### Finding the share of Ge replaced by Sn that gives SiGe3O8 (P2/m) a chosen band gap

The goal is the share of Ge replaced by Sn at which SiGe3O8 (P2/m) has a band gap of 2.22 eV, to within 0.03 eV. Each run uses BLYP in VASP. The structures were relaxed beforehand with PBEsol. Runs are possible only at 0, 33.3, 66.7 and 100 %.

We start at 33.3 % and get 1.86 eV.

The value is too low. One run cannot tell the direction. We try 66.7 % next and get 1.62 eV.

The step went the wrong way. A run at 0 %, on the opposite side, gives 2.23 eV.

So 0 % is the answer. It gives 2.23 eV, within tolerance.

For exactly 2.22 eV, interpolation suggests about 0.9 %.